# Pressure as a control on the volume per atom of HfN (rock salt)

The task is to find the pressure at which the volume per atom of HfN (rock salt) reaches 11.312 Å³, within 0.010 Å³, using SCAN calculations in VASP. The available settings were limited to 0, 1.5, 3 and 6 GPa.

At 0 GPa, the first run yields 11.366 Å³. So far the result is too high, and because pressure lowers the volume per atom, the search moves to 1.5 GPa. There the calculation gives 11.305 Å³. This is within the tolerance, and the search ends after two runs.